# The pressure at which Nb3WO8 (Immm) reaches a target mean nearest-neighbour distance

At which pressure does the mean nearest-neighbour distance of Nb3WO8 (Immm) come to 1.949 Å? We accept results within 0.002 Å. The calculations use PBEsol in VASP 6.6.1. The runs are limited to 0, 5, 10 and 20 GPa.

At 0 GPa, the first run gives 1.998 Å.
The result was too high, so the setting had to change. From physics, pressure usually brings the atoms closer together. This points to 5 GPa, which gave 1.984 Å.
From the last two runs, a straight line puts the target near 17.5 GPa. We use 20 GPa, which is nearest. This gives 1.949 Å.
That is close enough to the target of 1.949 Å. The search stops here.